The question is which of 11 crystals that contain gallium reaches a bulk modulus of 171.71 GPa within 5.00 GPa. Each candidate gets its own SevenNet-0 calculation in SevenNet. The formation energy of each candidate is known from earlier calculations:

| candidate | formation energy (eV/atom) |
|---|---|
| Ga3InSb4 (Pm-3m) | 0.0244 |
| LaGa2BiO6 (P4/mmm) | −1.9915 |
| AlGaIn3P5 (R3m) | −0.3175 |
| TiGaInAs3 (P3m1) | −0.3014 |
| Ga2Cu2Se3S (I4/mmm) | −0.2141 |
| Ga3InSb2As2 (Cm) | −0.2104 |
| Y3GaN4 (R-3m) | −1.2491 |
| AlGaO3 (R3) | −2.3910 |
| Ga2Ni2Sn (P4/mbm) | −0.2342 |
| ScGaO3 (R32) | −2.6779 |
| CsKGaAgF6 (F-43m) | −2.4221 |

The choice is guided by earlier results for crystals that contain gallium, where a higher formation energy has mostly come with a lower bulk modulus.

1. I start with TiGaInAs3, which gives 46.46 GPa.
2. The value falls short, so the next candidate is AlGaO3, with the lower formation energy of −2.3910 eV/atom. I get 178.89 GPa.
3. That is too high, so I take a crystal with a higher formation energy: LaGa2BiO6, with −1.9915 eV/atom. It gives 174.06 GPa.

This crystal meets the target within the tolerance, and I stopped after three runs.